We are looking for a crystal with an effective electron mass of 0.046 mₑ, within 0.010 mₑ, among 13 crystals that contain gallium. The effective electron mass of each candidate is calculated with PBEsol in VASP, one by one. Previous calculations provide a starting point: the minimum direct gap of each candidate, shown here.

```
candidate    structure  minimum direct gap (eV)
AlGaIn2N4          I-4                     0.95
AlGa5As6          P31m                     0.58
Ga2Se2S             Cm                     0.65
AlGaHgS4            P2                     1.87
LuScGa2O6        P-3m1                     2.98
Rb2GaInSe4       I-42m                     1.91
Ga4SnO8           C2/m                     2.13
GaInGeO4           R3m                     1.68
ScGa2In3P6          Cm                     0.95
ScAl2GaN4         R-3m                     2.14
Al4GaIn3O12         R3                     2.66
Y2Sc2GaInN6         C2                     1.43
AlGa2AsN4           Pm                     0.86
```

Past results for crystals that contain gallium point the way, since a larger minimum direct gap in these crystals has mostly come with a larger effective electron mass. We start with AlGaIn2N4, which comes out at 0.118 mₑ. The result is above the target, so we turn to a crystal with a smaller minimum direct gap, namely AlGa5As6 (0.58 eV), which gives 0.049 mₑ. With this result, the search is over: this is the crystal we wanted, found after two runs.